**Tuning the band gap of HfSnO4 (Cmmm) through the strain along [100] under uniaxial stress**

For HfSnO4 (Cmmm), the goal is a band gap of 1.985 eV within 0.009 eV, and WC calculations in Elk 10.4.9 are used to find the strain along [100] under uniaxial stress that achieves it. The calculations start from structures that had already been relaxed with PBE. Only the settings 0, +1, +2 and +3 % were available for the calculations, and any answer must be drawn from them.

At 0 %, the initial run gives 2.053 eV.

With the first run at a limit of the range and its value too high, the search could move in one direction only. It turned next to +2 %, and the result was 1.930 eV.

A linear estimate from the last two runs points to about +1.1 %, so we run at +1 %, the closest available setting, and obtain 1.991 eV.

The result falls within the tolerance, which ends the search after three runs.